### A search among films with (100) faces that contain oxygen for a chosen ionisation energy

Which of 10 films with (100) faces that contain oxygen has an ionisation energy of 8.33 eV, within 0.20 eV? The ionisation energy is calculated for one candidate at a time, with PBE+D3(BJ) in VASP. The geometry was not relaxed here. That step used PBE beforehand.

Each candidate has a known band gap. These values come from earlier calculations and are listed below.

```
candidate      crystal structure    film  band gap (eV)
MgSiO3(100)                 C2/m  10.4 Å           3.05
GeSnO4(100)              P-42_1m   7.0 Å           1.69
LaAlO3(100)               I4/mcm  10.8 Å           3.76
ZnSnO3(100)                 C2/m  19.0 Å           0.54
LaAgSO(100)               P4/nmm   8.2 Å           1.37
AlPO4(100)                   I-4  10.2 Å           3.80
SnO2(100)                 rutile   7.2 Å           1.57
SnSiO4(100)              P-42_1m   9.1 Å           1.82
SiGeO4(100)              P-42_1m   8.7 Å           2.90
CsNa2BO3(100)               Pmmn   8.8 Å           1.65
```

Earlier results for films with (100) faces that contain oxygen show a trend. Those with a larger band gap mostly have a higher ionisation energy. This guides the choice.

The first candidate is GeSnO4(100). Its ionisation energy comes out at 8.01 eV. That is too low. So a crystal with a larger band gap comes next: SnSiO4(100), whose band gap is 1.82 eV. It gives 7.36 eV. For SnSiO4(100), the value went the wrong way. So band gap alone does not decide the result. We continue. Since the result is below the target, the next candidate should have a larger band gap. We choose SiGeO4(100) (2.90 eV), which gives 8.38 eV. It meets the tolerance. This crystal is the answer, found after three runs.